The biaxial strain in the (0001) plane at which VSnSe4 (P-3m1) reaches a target density of states near the Fermi level

The density of states near the Fermi level of VSnSe4 (P-3m1) is to be brought to 0.505 states/eV per atom, within 0.005 states/eV per atom, by adjusting the biaxial strain in the (0001) plane. Each setting is calculated with PBE+D3(BJ) using GPAW 26.7.0. Calculations are available only at the following settings: 0, +0.75, +1.5 and +2.25 %.

The first run, at 0 %, gives 0.435 states/eV per atom. The search proceeds to +1.5 % and obtains 0.502 states/eV per atom. This follows from the first run, made at the edge of the range, having returned too low a value, which left only one side to explore. As this falls within the tolerance, the search is complete.